Candidates from films that contain tellurium for a given ionisation energy

Goal: among 9 films that contain tellurium, find one with an ionisation energy of 5.62 eV (tolerance 0.04 eV). Each candidate is calculated separately in VASP at the SCAN level. Structures used here were first relaxed at the r2SCAN level. Known band gap values for the candidates, from earlier calculations:

```
candidate	crystal structure	film	band gap (eV)
Zn2TeS(11-20)	R3m	4.0 Å	3.0
NaLaTe2(10-10)	R-3m	7.9 Å	1.9
CdPb4Te4S(11-20)	R3m	8.8 Å	1.2
Cd2HgTe2S(010)	Imm2	6.7 Å	1.2
Cd2HgTeS2(11-20)	P3m1	8.6 Å	1.4
Hg3TeS2(11-20)	P3m1	8.8 Å	0.8
Cs2TeI6(111)	Fm-3m	20.1 Å	1.7
Ag4TeSe(010)	Pc	8.7 Å	0.7
BaTeO3(001)	P2_1/m	6.8 Å	4.1
```

Earlier results for films that contain tellurium show that those with a larger band gap mostly have a higher ionisation energy. This guides the choice.

Beginning with Cd2HgTe2S(010) gives 5.32 eV. The result lies below the target. The next candidate therefore has a larger band gap: NaLaTe2(10-10), at 1.9 eV, which gives 5.47 eV. Linear estimate: target at a band gap near 2.6 eV. Of the remaining candidates, Zn2TeS(11-20) at 3.0 eV comes closest. Result: 5.96 eV. Nothing found. The rule and the results so far put the wanted band gap between 1.9 eV and 3.0 eV. No candidate left untried lies in that window. Nearest was NaLaTe2(10-10), at 5.47 eV.